# Finding the number of layers that gives SnO (P4/nmm) the wanted ionisation energy

The question was at which number of layers the ionisation energy of SnO (P4/nmm) reached 4.13 eV, within 0.03 eV. I answered it with calculations using vdW-DF-C09 in SIESTA. The calculations could only be run at 1, 2, 3 and 4 layers.

Starting at 1 layer, I got 5.25 eV. The result from the first run, made at an end setting, was too high. Because no setting existed past that end, the search could only continue in one direction, and 2 layers gave 4.42 eV. Still not far enough, though the direction was right, so I continued to 4 layers. That gave 4.13 eV. That was within the tolerance of the target, so the search stopped there.

Below is the full list of runs, in the same order as they were made.

| layers | ionisation energy (eV) |
|---|---|
| 1 | 5.25 |
| 2 | 4.42 |
| 4 | 4.13 |